# Searching crystals that contain antimony for a given maximum zone-centre phonon frequency without LO shift

Which of 9 crystals that contain antimony has a maximum zone-centre phonon frequency without LO shift of 315.4 cm⁻¹, within 20.0 cm⁻¹? The maximum zone-centre phonon frequency without LO shift is calculated for one candidate at a time, with SevenNet-0 in SevenNet.

For every candidate, the mean atomic mass is known in advance and given below.

| candidate | mean atomic mass (u) |
|---|---|
| ScPb2SbO6 (Fm-3m) | 67.71 |
| AlGa2SbP2 (P3m1) | 58.36 |
| Al2SbAs (P-4m2) | 62.66 |
| Pb2SbF (P4/mmm) | 138.79 |
| Ga5SbP2N2 (R3m) | 56.03 |
| AlGaSbAs (Pm) | 73.35 |
| GaIn3Sb2As2 (P3m1) | 100.94 |
| GaInSb2 (P4/mmm) | 107.02 |
| GaSbN2 (P3m1) | 54.87 |

Within crystals that contain antimony, those with a higher mean atomic mass have mostly shown a lower maximum zone-centre phonon frequency without LO shift in earlier results, and this guides the search. Calculating Ga5SbP2N2 first gives a maximum zone-centre phonon frequency without LO shift of 434.5 cm⁻¹. Too high. A higher mean atomic mass should help, so AlGaSbAs (73.35 u) comes next and yields 309.9 cm⁻¹. The result is close enough to 315.4 cm⁻¹, so this crystal is the one the search was looking for.